We search for the thickness of a hydrogen-capped film with (110) faces that brings the electron affinity of SiGe (zinc blende) to 2.779 eV ± 0.030 eV. All runs use PBE0@PBE in GPAW. The crystal structures were relaxed beforehand with PBEsol. The choice of setting is limited to 3.9, 5.9, 7.9 and 9.8 Å.

A first calculation at 5.9 Å yields 2.585 eV.

This lies below the target. A second setting, 7.9 Å, is tried to find the direction. The result is 2.767 eV. This is within the tolerance, so the search ends.